The question is at which pressure the lattice parameter a of ScAlIn4N6 (P3m1) reaches 3.416 Å, within 0.006 Å. Calculations with PBEsol in Quantum ESPRESSO answer it. Runs are available only at 0, 5, 10, 15 and 20 GPa.

The first setting is 0 GPa. It gives 3.452 Å.

The last result was too high. The next setting was chosen on the side indicated by a known effect. That effect is that pressure usually shortens the lattice parameters. With 5 GPa, the value is 3.415 Å.

This value lies close enough to the target of 3.416 Å. The search is complete.

An exact value of 3.416 Å would lie at about 4.86 GPa, by interpolation between the runs.